Here we're looking for the strain along [001] under uniaxial stress that gives Si3Ge (Fmm2) a band gap of 0.656 eV, within 0.008 eV. The calculations are done with mBJ in VASP 6.6.1. All structures had already been relaxed with PBEsol before these calculations. The runs are limited to -1.5, -1, -0.5 and 0 %, with nothing in between.

First try: -0.5 %, which gives 0.764 eV.

That's too high, and from one run we can't tell which way to go, so we try -1 %. It gives 0.711 eV.

From a straight line through the last two runs, the target should be around -1.52 %. We run at -1.5 %, the nearest available setting, and get 0.658 eV.

This is close enough to 0.656 eV, within the tolerance, so the search is done after three runs.